The question was what biaxial strain in the (010) plane brings the volume per atom of TiWO5 (Amm2) to 13.216 Å³, give or take 0.030 Å³. I searched for the answer with PBEsol+U in the unnamed code. Of all the settings, only -1.2, 0, +1.2 and +2.4 % are open to me for runs.

At 0 %, the first result was 12.970 Å³.

The value so far was too low. Since stretching a crystal usually gives it more volume, I knew which side to go to, and the next run at +1.2 % gave 13.197 Å³.

Close enough to the target, so I stopped here.